Selecting from crystals that contain aluminium by effective hole mass

We search 12 crystals that contain aluminium for one with an effective hole mass of 3.679 mₑ to within 0.050 mₑ, running PBEsol calculations in SIESTA one candidate at a time. Earlier work has given us the band gap for all candidates, shown in the following table.

```
candidate,structure,band gap (eV)
AlGaTlP3,Imm2,0.97
Y2AlGaO6,P-6m2,2.88
Al5GaIn2As8,I-4m2,1.06
Al2Ga3Sb2As2P,Cm,0.52
AlInO3,Cm,1.49
Al2In3As2P3,Cm,1.00
AlAuS2,I-42d,0.98
AlGaSbP,R3m,0.39
Sc2Al3GaN6,Cm,1.45
Al2O3,C2/m,4.49
MgAl2C2,P-3m1,1.63
AlGa2As2P,I-4m2,1.38
```

We let earlier results for crystals that contain aluminium guide the choice. In those, the ones with a larger band gap mostly have a larger effective hole mass.

1. Our first calculation is for AlAuS2, and it gives an effective hole mass of 0.511 mₑ.
2. With the result below the target, the next choice is Y2AlGaO6, which has a larger band gap of 2.88 eV. Its result is 1.123 mₑ.
3. Since the result is below the target, we pick a crystal with a larger band gap, namely Al2O3 (4.49 eV). It gives 3.711 mₑ.

That meets the target of 3.679 mₑ, and this crystal is the one we were after.